### Search over biaxial strain in the (001) plane for a target mean nearest-neighbour distance of LaB6 (Pm-3m)

We look for the biaxial strain in the (001) plane that brings the mean nearest-neighbour distance of LaB6 (Pm-3m) to 1.8462 Å, to within 0.0020 Å, with PBE calculations run in VASP 6.6.1. No setting other than -2.4, -1.6, -0.8 and 0 % can be run.

The run at 0 % comes first and returns 1.8583 Å. The value so far is too high. Since stretching a crystal usually moves its atoms apart, the next setting is -1.6 %, which gives 1.8348 Å. A straight line through the last two results points to roughly -0.82 %. We take -0.8 %, the nearest setting available, and get 1.8465 Å. The result is close enough to 1.8462 Å, and the search ends here.

All runs described above appear below in the order in which they were carried out.

| strain (%) | mean nearest-neighbour distance (Å) |
|---|---|
| 0 | 1.8583 |
| -1.6 | 1.8348 |
| -0.8 | 1.8465 |